This search looks for the pressure at which the density of Sc2AlP3 (P-6m2) equals 3.41 g/cm³, with a tolerance of 0.01 g/cm³. The calculations are done with PBEsol in GPAW. Runs can be performed at 0, 2.5, 5, 7.5 and 10 GPa and at no other settings.

Run one is made at 0 GPa and gives 3.26 g/cm³. It is established that pressure raises the density. With the value so far too low, the search continues at 2.5 GPa. The result is 3.34 g/cm³.

A linear estimate from the last two results puts the target near 4.7 GPa. The closest setting available, 5 GPa, gives 3.41 g/cm³. This meets the tolerance. The search is complete.